## Biaxial strain in the (001) plane needed to reach a target phonon-limited hole mobility at 300 K in Zn2SeS (P-4m2)

For Zn2SeS (P-4m2), the question is which biaxial strain in the (001) plane gives a phonon-limited hole mobility at 300 K of 95.27 cm²/(V s), within 2.00 cm²/(V s). Calculations with PBEsol, run in Quantum ESPRESSO 7.5, are used to answer it. For the mobility, the bands were fitted to HSE06 in VASP, and the electron–phonon couplings come from a GGA in Quantum ESPRESSO. Keep in mind that runs exist only for -3, -2, -1 and 0 %, so the answer must be one of these settings.

At 0 %, the starting point, the result is 71.06 cm²/(V s).

Run one used an extreme setting and fell short of the target. With only one direction left to try, -1 % came next and gave 84.65 cm²/(V s).

Drawing a straight line through the last two points gives about -1.8 % for the target. The nearest setting we can use is -2 %. It gives 95.33 cm²/(V s).

That result is close enough to the target of 95.27 cm²/(V s), and no further runs are needed.